### Setting the maximum atomic spin moment of FeNi (P4/mmm) by means of biaxial strain in the (001) plane

The task is to find the biaxial strain in the (001) plane at which the maximum atomic spin moment of FeNi (P4/mmm) reaches 2.587 μB, within 0.005 μB. Calculations with PBEsol in GPAW answer this. Calculations are available only at -1, 0, +1 and +2 %.

At 0 %, the first run gives 2.533 μB. The target is higher than this. To learn which way to go, a second run is made at −1 %. It yields 2.497 μB. The last change increased the distance to the target. The search switches to +1 %. The result is 2.563 μB. The last two runs define a straight line. It meets the target at about +1.7 %. The next run is at +2 %, the nearest available setting, and gives 2.590 μB. The target of 2.587 μB is reached within the tolerance. The search ends after four runs.

The table below lists all runs described above, in the order in which they were made.

| strain (%) | max. spin moment of an atom (μB) |
|---|---|
| 0 | 2.533 |
| −1 | 2.497 |
| 1 | 2.563 |
| 2 | 2.590 |